Which of 13 films with (110) faces that contain hydrogen has an ionisation energy of 4.08 eV, within 0.10 eV? This is answered by calculating the ionisation energy of one candidate at a time, with PBEsol in GPAW. Previous calculations provide the band gap of each candidate. They are summarised in the table below.

```
candidate	crystal structure	film	band gap (eV)
KH(110)	rock salt	4.0 Å	2.6
LiH(110)	rock salt	9.8 Å	2.7
KHS(110)	Pmc2_1	4.1 Å	3.0
CaHF(110)	half-Heusler	5.7 Å	3.7
NaHS(110)	P2_1/m	8.7 Å	3.1
Na2PtH6(110)	Fm-3m	5.1 Å	4.0
LiTeH(110)	Pmc2_1	7.4 Å	2.7
MgZnHF3(110)	Cmcm	9.0 Å	5.2
Na4H3F(110)	P4/mmm	7.1 Å	3.5
CsKMnH6(110)	F-43m	12.0 Å	1.9
NaHO(110)	P2_1/m	9.4 Å	2.9
RbH(110)	rock salt	12.6 Å	2.3
Cs2PtH6(110)	Fm-3m	9.4 Å	3.7
```

Among films with (110) faces that contain hydrogen, earlier results suggest that a larger band gap mostly goes with a higher ionisation energy. The search uses this to choose the next candidate.

1. The first candidate is Na2PtH6(110), and its ionisation energy comes out as 6.04 eV.
2. To bring the result down, the search picks a crystal with a smaller band gap: KH(110) (2.6 eV). It gives 3.49 eV.
3. By a linear estimate from the last two results, the target corresponds to a band gap near 2.9 eV. The closest remaining candidate is NaHO(110) (2.9 eV), which yields 4.30 eV.
4. The last result is too high, so a crystal with a smaller band gap is next: LiH(110), whose band gap is 2.7 eV. It gives 4.14 eV.

This is the crystal that was looked for, found after four runs.